### Which of the crystals of space group P-6m2 has the wanted volume per atom

Which of 16 crystals of space group P-6m2 has a volume per atom of 39.50 Å³, within 2.00 Å³? We calculate the volume per atom one candidate at a time with PBE in VASP 6.6.1. The mean atomic mass of each candidate is already known:

\begin{tabular}{lr}
\hline
candidate & mean atomic mass (u) \\
\hline
Ba2AsTe & 119 \\
Ru4Mo & 100 \\
PdB3 & 35 \\
LaYO & 81 \\
B6N & 11 \\
Be2CdS & 41 \\
WSi4 & 59 \\
GeSbTe3 & 115 \\
IrRu5 & 116 \\
PtSi4Ge & 63 \\
Zn2NF & 41 \\
ZnSi3N & 33 \\
Sr3Bi & 118 \\
Si3Sb2Te & 76 \\
Si5O & 26 \\
Cd2SnO3 & 65 \\
\hline
\end{tabular}

In crystals of space group P-6m2, a larger volume per atom mostly goes with a higher mean atomic mass, according to earlier results. This guides the search. We start with ZnSi3N, which gives 14.87 Å³. Since the result is too low, the next candidate has a higher mean atomic mass: Ru4Mo, at 100 u, giving 14.19 Å³. Ru4Mo does not follow the rule of thumb and lands further off. The mean atomic mass is not the whole story. We go on. Since the result is too low, the next candidate has a higher mean atomic mass: Sr3Bi, at 118 u, giving 53.24 Å³. A straight line through the last two results puts the target at a mean atomic mass of about 112 u. Of the remaining crystals, GeSbTe3 comes nearest (115 u). It gives 38.59 Å³. This crystal fits, and the search is done after four runs.